Among 10 films with (001) faces, which one has an electron affinity of 2.973 eV, within 0.100 eV? We calculate the electron affinity one candidate at a time with PBEsol in Quantum ESPRESSO.

To start with, this is the mean nearest-neighbour distance of each candidate from earlier calculations:

```
candidate      crystal structure                     film  mean nearest-neighbour distance (Å)
MgZnO2(001)                    –  11 Å, Zn at the surface                                2.105
Cs2Se(001)                  Pnma                   21.4 Å                                3.474
Si5S2O8(001)                   –    9 Å, S at the surface                                1.662
PbTe(001)              rock salt                    9.6 Å                                3.130
CaCl2(001)                  Pnnm                   10.3 Å                                2.638
YVO4(001)                 I4_1/a                    5.6 Å                                1.796
MoPbO4(001)               I4_1/a                    6.0 Å                                1.889
CsReN2F2(001)               C2/c                    9.2 Å                                1.989
YTaO4(001)                  P2_1                   10.6 Å                                2.021
Li2TiF6(001)            P4_2/mnm                   17.8 Å                                1.891
```

For films with (001) faces, earlier results show that the mean nearest-neighbour distance and the electron affinity mostly move in opposite directions, with a larger mean nearest-neighbour distance going along with a smaller electron affinity, and that guides the search. The first calculation is for CaCl2(001), and the result is 1.710 eV. We're below the target, so we pick CsReN2F2(001), whose mean nearest-neighbour distance of 1.989 Å is smaller. That gives 3.624 eV. The linear estimate from the last two results is a mean nearest-neighbour distance of about 2.210 Å. Of those left, MgZnO2(001) is nearest, with 2.105 Å, and it comes out at 3.120 eV. Let me sum up where we are. The rule behind the search, together with the results in hand, narrows the mean nearest-neighbour distance of the crystal we need to the range from 2.105 Å to 2.638 Å. None of the remaining untried candidates sits inside it, so the search stops here. The closest value we saw was 3.120 eV, and it belongs to MgZnO2(001).